# Identifying a crystal with a given maximum atomic spin moment among crystals of space group P4/mmm that contain palladium

Objective: one of 12 crystals of space group P4/mmm that contain palladium with a maximum atomic spin moment of 2.6 μB, to within 0.1 μB. Method: PBEsol in the unnamed code, one candidate per run.

The volume per atom of the candidates, known from previous calculations, is listed below.

```
candidate,volume per atom (Å³)
HfFePd6,14.789
FeNiPd2,12.945
Ni6PdPt,11.607
Fe5Pd4Pt,13.254
CrPdPt2,14.274
Fe2PdRu,13.038
ZnFe2Pd,12.839
Mn2NiPd,13.096
FePdPt2,14.234
FePd,13.178
Ni5Pd2Pt,12.152
Fe5Co4Pd,11.459
```

Earlier results for crystals of space group P4/mmm that contain palladium show that a larger volume per atom mostly accompanies a larger maximum atomic spin moment. This trend guides the choice of candidates. The search starts with FeNiPd2: 3.2 μB. Since the result is too high, the next candidate has a smaller volume per atom. Ni5Pd2Pt, with 12.152 Å³, gives 0.8 μB. The last two points, taken as linear, give a volume per atom of about 12.747 Å³ for the target. The nearest remaining candidate, ZnFe2Pd with 12.839 Å³, gives 2.6 μB. With this result, the crystal matching the target of 2.6 μB is found.